The exercise asked at which biaxial strain in the (001) plane the in-plane stress of In5AsP2N2 (I-4m2) reached 1.109 GPa, within 0.200 GPa. Calculations with PET-OMAD-S in UPET 0.3.1 were used to answer it. Runs could be carried out only at -2, -1, +1 and +2 %, so the search was restricted to these settings.

Starting at +2 %, we found 1.895 GPa. At this stage the value was too high. It is known that more stretching needs more tensile stress. The search therefore continued with +1 %, and the result was 0.983 GPa. The value was within the tolerance of the target, which ended the search.